## Control of the in-plane stress of Ba2RuPbO6 (P4/mmm) through the biaxial strain in the (001) plane

Calculations with SevenNet 0.13.0 at the SevenNet-l3i5 level were used to find the biaxial strain in the (001) plane for which the in-plane stress of Ba2RuPbO6 (P4/mmm) lies within 0.600 GPa of 3.126 GPa. Only a fixed set of settings could be run, namely -2.4, -1.2, +1.2 and +2.4 %.

My first calculation was made at -1.2 % and gave -3.298 GPa. It is known that more stretching needs more tensile stress. Because the current value was too low, this pointed to +2.4 % as the next setting, and the run there gave 5.269 GPa.

The last two runs, joined by a straight line, point to about +1.5 %. I therefore calculated at +1.2 % and obtained 2.837 GPa. This is within the tolerance, so the search ended there after three runs.